# Finding the biaxial strain in the (001) plane at which PtO2 (Pnnm) attains a chosen density

Using PET-OMat-S in UPET 0.3.1, I searched for the biaxial strain in the (001) plane at which the calculated density of PtO2 (Pnnm) equals 11.38 g/cm³ to within 0.04 g/cm³. Calculations can be carried out only at the following settings: -2.4, -1.2, 0, +1.2 and +2.4 %.

I started the search at −2.4 %, which gave 11.75 g/cm³.

The value obtained so far was too high. Since stretching a crystal usually lowers its density, I chose 0 % as the next setting, which gave 11.40 g/cm³.

With this value inside the tolerance, I stopped the search after two runs in total.